The task is to find which of 12 point defects in crystals that contain aluminium has a substitution energy of 7.60 eV, within 0.30 eV. The substitution energy is calculated for one candidate at a time, with PBEsol in the unnamed code. Earlier calculations supply the change in volume per atom. The table gives it for every candidate.

| candidate | crystal structure | defect | change in volume (%) |
|---|---|---|---|
| Sc4AlN5 | I4/m | C-doped, cell of 30 atoms | 0.8 |
| Ti3Mn8Al | P3m1 | V-doped, cell of 36 atoms | -0.5 |
| Al2GaInN4 | Cm | Ge-doped, cell of 32 atoms | 1.4 |
| LaAlO3 | R-3c | Ag-doped, cell of 40 atoms | 3.5 |
| Al2InN3 | Cm | O-doped, cell of 36 atoms | 0.4 |
| MgAl2O4 | Cmcm | Se-doped, cell of 70 atoms | 3.3 |
| AlCu | C2/m | Cd-doped, cell of 30 atoms | 1.2 |
| TaAl3 | I4/mmm | Nb-doped, cell of 36 atoms | 0.1 |
| AlRu | CsCl type | W-doped, cell of 32 atoms | 0.7 |
| Ti2AlPt2P | R3m | Ir-doped, cell of 24 atoms | -0.3 |
| GaAlP2 | I-42d | In-doped, cell of 32 atoms | 1.3 |
| Sr2NbAlO6 | Fm-3m | Ga-doped, cell of 40 atoms | 0.9 |

Earlier results for point defects in crystals that contain aluminium show a trend. Those with a larger change in volume per atom mostly have a higher substitution energy. This guides the choice. The rule applies only to point defects in crystals that contain aluminium.

1. First candidate: Cd-doped AlCu. The calculation gives 0.54 eV.
2. That is too low. The next candidate has a larger change in volume per atom. It is Ag-doped LaAlO3, with a change in volume per atom of 3.5 %. It gives 9.84 eV.
3. Drawn straight through the last two results, the line meets the target near 2.9 % in change in volume per atom. Se-doped MgAl2O4 comes nearest of the rest, at 3.3 %. The value is 7.74 eV.

This is the crystal sought. The search is complete.